### Locating a target maximum zone-centre phonon frequency without LO shift among crystals that contain tin

Among 16 crystals that contain tin, one with a maximum zone-centre phonon frequency without LO shift of 516.5 cm⁻¹, within 20.0 cm⁻¹, is sought. The maximum zone-centre phonon frequency without LO shift is calculated for one candidate after another with GFN1-xTB in tblite. For each candidate, the volume per atom from earlier calculations is shown in the table.

<table>
<tr><th>candidate</th><th>volume per atom (Å³)</th></tr>
<tr><td>SiSn (C2/c)</td><td>26.7</td></tr>
<tr><td>SiGeSn2 (P3m1)</td><td>27.6</td></tr>
<tr><td>Si7Sn (R3)</td><td>20.5</td></tr>
<tr><td>Si6SnPb (R3m)</td><td>24.6</td></tr>
<tr><td>Si5Ge3Sn4 (Cm)</td><td>26.9</td></tr>
<tr><td>SnC11 (P-6m2)</td><td>11.1</td></tr>
<tr><td>Si5SnC6 (C2)</td><td>11.5</td></tr>
<tr><td>Si2Ge3Sn (Imm2)</td><td>24.6</td></tr>
<tr><td>GeSn (zinc blende)</td><td>28.3</td></tr>
<tr><td>Si5Ge6Sn (Pm)</td><td>23.8</td></tr>
<tr><td>Si4Ge7Sn (P3m1)</td><td>24.1</td></tr>
<tr><td>Ge4SnC3 (P3m1)</td><td>16.0</td></tr>
<tr><td>Ge3Sn4Pb (Pm)</td><td>30.4</td></tr>
<tr><td>Si2Sn (I-4m2)</td><td>25.1</td></tr>
<tr><td>Si3Ge2Sn5 (R3m)</td><td>27.9</td></tr>
<tr><td>Ge8Sn3C (Pm)</td><td>22.9</td></tr>
</table>

The choice is guided by earlier results for crystals that contain tin, in which those with a larger volume per atom mostly have a lower maximum zone-centre phonon frequency without LO shift. A maximum zone-centre phonon frequency without LO shift of 425.7 cm⁻¹ is obtained for the first candidate, Si3Ge2Sn5. The result falls short of the target, and a candidate with a smaller volume per atom is therefore chosen, namely Si5Ge3Sn4 (26.9 Å³). It yields 505.5 cm⁻¹. This crystal is therefore the one sought, and the search is ended.